The aim is to find the biaxial strain in the (0001) plane that brings the minimum direct gap of GaInP2 (P3m1) to 0.70 eV, within 0.01 eV. We answer this with PBEsol in VASP. The available settings are limited to -1.6, -0.8, 0, +0.8 and +1.6 %.

The search begins at 0 %, which gives 0.61 eV.

This is too low, and a single run does not show which way to go, so we add a run at -1.6 %. It gives 0.70 eV. This lies within the tolerance of the target, and the search ends here.